Which share of Al replaced by Ga gives AlBAsN (P-6m2) a density of 4.45 g/cm³? The tolerance is 0.05 g/cm³. Runs with PBE+D3(BJ) in CP2K 2026.2 settle this. Only the settings 0, 25, 50, 75 and 100 % are available for runs.

At 75 % the result is 4.23 g/cm³. This is too low. One run does not show which way to go. A second run at 50 % gives 4.01 g/cm³. A linear estimate from the last two runs puts the target near 100 %. The run is made at 100 %, the closest setting. The result is 4.45 g/cm³. This is close enough to the target. No further runs are needed.